Among 11 films with (001) faces that contain silicon, we want one whose work function is 4.510 eV, within 0.050 eV. The work function comes from PBE calculations in GPAW, one crystal at a time.

Earlier calculations provide one more number per candidate, the mean nearest-neighbour distance. See the table.

| candidate | crystal structure | film | mean nearest-neighbour distance (Å) |
|---|---|---|---|
| Si2SnO6(001) | C2/c | 7.7 Å | 1.681 |
| LaMnSi2(001) | Cmcm | 6.0 Å | 2.561 |
| WSi2(001) | I4/mmm | 11.8 Å | 2.578 |
| W2MoSi6(001) | C2/m | 8.9 Å | 2.534 |
| Co2SiGe(001) | P2_1 | 9.1 Å | 2.299 |
| TiCoSi(001) | Pnma | 10.3 Å | 2.369 |
| NiRuSiGe(001) | P2_1/m | 6.5 Å | 2.336 |
| Ti2MoSi6(001) | C222 | 6.5 Å | 2.574 |
| Zr2Si3Ge(001) | C2/m | 14.9 Å | 2.574 |
| RhSi(001) | P2_1/c | 7.7 Å | 2.415 |
| CoIrSiGe(001) | P2_1 | 9.5 Å | 2.366 |

We use a trend from earlier results. In films with (001) faces that contain silicon, a larger mean nearest-neighbour distance usually comes with a smaller work function.

The first candidate is Ti2MoSi6(001). The calculation gives 3.704 eV. This falls short. We try TiCoSi(001), with a smaller mean nearest-neighbour distance of 2.369 Å. It gives 3.752 eV. The value is below the target. So the next crystal should have a smaller mean nearest-neighbour distance. Co2SiGe(001) has 2.299 Å, and it gives 4.487 eV. This matches the target of 4.510 eV. The search ends here.